### Adjustment of strain along [001] under uniaxial stress to reach a specified volume per atom for BiSbTe2Se (Cm)

A target volume per atom of 30.78 Å³ for BiSbTe2Se (Cm), within 0.01 Å³, is approached by varying the strain along [001] under uniaxial stress, with each run computed using PBE+D3(BJ) in VASP. No settings other than -1.5, -1, -0.5 and 0 % were available for the calculations.

The first run, at 0 %, gives 30.86 Å³. Because stretching a crystal usually gives it more volume and the current value was too high, -1 % was chosen for the next run, giving 30.71 Å³.

A linear estimate from the last two runs places the target near -0.53 %, so the closest available setting, -0.5 %, is used next and yields 30.78 Å³. The target of 30.78 Å³ is thus met within the tolerance, and no further runs were required.